# MoP2 (C2/m): finding the strain along [010] under uniaxial stress that gives a chosen uniaxial stress

At which strain along [010] under uniaxial stress does the uniaxial stress of MoP2 (C2/m) come to 2.550 GPa, within 0.500 GPa? I answered this with MACE-MPA-0 calculations in MACE. The settings are limited to -2, -1, +1 and +2 %, so any run has to use one of them.

I started at +2 %, which gave 4.378 GPa.
The value so far is too high. Since more stretching needs more tensile stress, I moved to -1 %, which gave -2.318 GPa.
A linear estimate from the last two runs points to about +1.2 %. I used +1 %, the closest available setting, and it gave 2.217 GPa.
Since this lies within the tolerance, no further runs were needed. The search took three runs in total.

For reference, here are all of these runs in the order they were carried out.

| strain (%) | uniaxial stress (GPa) |
|---|---|
| 2 | 4.378 |
| -1 | -2.318 |
| 1 | 2.217 |